Which of these 8 films with (100) faces has an electron affinity of 2.79 eV, within 0.06 eV? We calculate the electron affinity one candidate at a time, using LDA in VASP. All geometries come from a prior relaxation with r2SCAN.

Earlier calculations give the band gap of each candidate:

| candidate | crystal structure | film | band gap (eV) |
|---|---|---|---|
| YClO(100) | P4/nmm | 3.9 Å | 4.9 |
| Sc3InN4(100) | I4/mmm | 11.3 Å | 1.1 |
| Sn3TeSe2(100) | Immm | 8.7 Å | 0.4 |
| Si2Ge(100) | Imm2 | 7.8 Å, H-capped | 1.1 |
| SiGe3(100) | C2/m | 19.5 Å, H-capped | 0.5 |
| GeSiC2(100) | P-4m2 | 7.9 Å, H-capped | 2.0 |
| Si3Sn(100) | P2/m | 22.8 Å, H-capped | 0.2 |
| ScIn2N3(100) | Cmc2_1 | 16.0 Å | 1.1 |

In earlier results for films with (100) faces, band gap and electron affinity mostly move in opposite directions. A larger band gap points to a smaller electron affinity. The next candidate is picked on that basis.

The first run is on ScIn2N3(100). It gives 4.62 eV.

Too high. Next is a crystal with a larger band gap: YClO(100), at 4.9 eV. It gives 2.67 eV.

Too low. We choose GeSiC2(100), with a smaller band gap of 2.0 eV. It gives 2.82 eV.

This crystal fits the target 2.79 eV. The search ends here, after three runs.